We searched for the strain along [001] under uniaxial stress that brought the uniaxial stress of SiGeO4 (Cmmm) to -13.0 GPa, within 1.0 GPa, using PBEsol calculations performed with VASP. The grid of settings comprised -2.4, -1.2, +1.2 and +2.4 % only.

The search began at +1.2 %, where the value was 5.8 GPa.

The value obtained so far was too high. Since more stretching needs more tensile stress, the next run used -1.2 %, which gave -6.2 GPa.

According to a linear estimate based on the last two runs, the target lay at about -2.6 %. The next run was therefore made at -2.4 %, giving -13.0 GPa.

This agreed with the target of -13.0 GPa within the tolerance, and no more runs were needed after three runs.